This search looks for the biaxial strain in the (0001) plane at which the mean nearest-neighbour distance of ZnHgSeS (R3m) equals 2.437 Å within 0.001 Å. Each run is a Stillinger-Weber calculation in LAMMPS. The workflow only runs at a fixed set of settings, so I can choose among -1, -0.5, 0, +0.5 and +1 % and no other values.

My first run is at +0.5 % and gives 2.434 Å.
So far the result has been too low. Stretching a crystal usually moves its atoms apart, which is why I chose +1 % for the next run. The result was 2.437 Å.
With that, the target is met and no further runs are needed.